# Al5InSb6 (Pm): finding the share of Sb replaced by As that gives the wanted lattice parameter a

At what share of Sb replaced by As does the lattice parameter a of Al5InSb6 (Pm) reach 7.521 Å, within 0.030 Å? We answer this with LDA calculations in CP2K. Pick from 0, 16.7, 66.7, 83.3 and 100 %. Those are the only settings we can run.

The first run, at 16.7 %, gives 7.447 Å.

Too low. We do not yet know which way the setting should move. A second run at 66.7 % gives 7.158 Å.

Draw a straight line through the last two results. It hits the target near 4 %. We run at 0 %, the closest setting we have, and get 7.538 Å.

The search ends here, after three runs, since this result meets the target within the tolerance.